The target is a density of 2.810 g/cm³, within 0.200 g/cm³, among 8 crystals of three elements. The density is obtained for one candidate at a time from PBE calculations in VASP. The table below lists the candidates together with their mean atomic masses, which are already known.

| candidate | structure | mean atomic mass (u) |
|---|---|---|
| Mg5SnN2 | P3m1 | 34 |
| TaAl5B | P4/mmm | 47 |
| WSbSe3 | cubic perovskite | 109 |
| GeSb3O2 | P-6m2 | 78 |
| LiCrF3 | cubic perovskite | 23 |
| Al4B3Sb | F-43m | 33 |
| In2Te2O | P6/mmm | 100 |
| Ge2BiP3 | P6/mmm | 75 |

In earlier results for crystals of three elements, the mean atomic mass and the density mostly rise together: a higher mean atomic mass goes with a higher density. This is used to select candidates.

The first candidate is GeSb3O2, whose density comes out as 6.791 g/cm³. The result lies above the target. Moving to a lower mean atomic mass, the next candidate is LiCrF3, at 23 u, and it gives 2.816 g/cm³. The search is complete, since this crystal meets the target, 2.810 g/cm³.